**Selecting from crystals that contain tin by mean nearest-neighbour distance**

The task is to find, among 17 crystals that contain tin, one whose mean nearest-neighbour distance equals 2.096 Å within 0.040 Å. Calculations with r2SCAN+rVV10+SOC in the unnamed plane-wave code are done one candidate at a time. The mean atomic mass requires no new calculation. The table shows it for every candidate.

| candidate | mean atomic mass (u) |
|---|---|
| Si2Ge3Sn3 (P3m1) | 78.77 |
| CaSnO3 (R-3) | 41.36 |
| InAg2Sn (P4/mmm) | 112.32 |
| Si4SnC5 (R3m) | 29.11 |
| AgAu2Sn (P-6m2) | 155.13 |
| ZnSnS2 (P-6m2) | 62.05 |
| Zr5AuSn3 (P6_3/mcm) | 112.14 |
| Si2Sn3C3 (P3m1) | 56.04 |
| Ni5AuSn6 (R-3) | 100.22 |
| Zr5CuSn3 (P6_3/mcm) | 97.31 |
| Si6GeSn (P3m1) | 44.98 |
| Si3Sn (P3m1) | 50.74 |
| Zr10CuAuSn6 (P-31m) | 104.72 |
| TiSi8SnC10 (R3m) | 25.57 |
| ZnSnSe2 (P-6m2) | 85.51 |
| CaSnF6 (Fm-3m) | 34.10 |
| AgPd2Sn (P-6m2) | 109.86 |

For crystals that contain tin, earlier results indicate that the mean atomic mass and the mean nearest-neighbour distance tend to rise together. This informs which candidate to try.

1. First, CaSnF6 is calculated. Its mean nearest-neighbour distance is 1.999 Å.
2. The value is too low. A higher mean atomic mass is called for, so Si6GeSn comes next (44.98 u). The result is 2.392 Å.
3. A linear estimate from the last two results points to a mean atomic mass near 36.79 u. The closest candidate left is CaSnO3, with 41.36 u. Its value is 2.097 Å.

With this result the target is met. The search ends here.